Which of 14 crystals of space group F-43m has a mean nearest-neighbour distance of 2.1585 Å, within 0.0300 Å? The mean nearest-neighbour distance was calculated for one candidate at a time with SevenNet-l3i5 in SevenNet. The known mean atomic masses of the candidates are as follows.

| candidate | mean atomic mass (u) |
|---|---|
| SrCaHfSnO6 | 52.09 |
| ZrNi5 | 64.11 |
| SrNdTaZnO6 | 57.42 |
| V4GaS8 | 40.77 |
| Mn2RuGe | 70.89 |
| CsRbGeF6 | 45.00 |
| GaNiCuAu | 97.23 |
| CsRbZrCl6 | 58.03 |
| CaZrSnPbO6 | 55.32 |
| BaCaRuBO6 | 38.53 |
| Li5V4O8 | 21.56 |
| TiNi4SiO8 | 31.34 |
| ZnCoRuSi | 63.37 |
| Li2GaPt | 69.67 |

For crystals of space group F-43m, earlier results indicate that the mean nearest-neighbour distance is mostly larger where the mean atomic mass is higher. The choice of candidates follows this tendency. The value obtained for BaCaRuBO6, the starting candidate, is 1.9830 Å. The next candidate is SrCaHfSnO6, selected for its higher mean atomic mass of 52.09 u, since the previous value was too low. Its result is 2.2220 Å. Linear estimate from the last two points: target at a mean atomic mass of about 48.49 u. Closest remaining candidate: CsRbGeF6, at 45.00 u. Result: 2.1412 Å. Since the value is within the tolerance, this crystal is identified as the one sought, and no further candidates need to be examined.